The biaxial strain in the (111) plane at which the mean nearest-neighbour distance of MnGaNi2 (Heusler) comes to 2.468 Å, within 0.003 Å, is sought. Calculations were performed with MACE-MPA-0 in MACE. No settings other than 0, +1.5, +3 and +4.5 % were considered in the calculations.

At 0 %, the first run yields 2.520 Å. A value that was too high was obtained in the first run, which used one of the two extreme settings. The remaining candidates all lay on one side, and +1.5 % was taken next. The result was 2.500 Å.

The target is estimated at about +3.9 % by a straight line through the two latest runs. The nearest setting that can be used is +4.5 %, and it gives 2.469 Å. This value lies within the tolerance, so the search was concluded after three runs.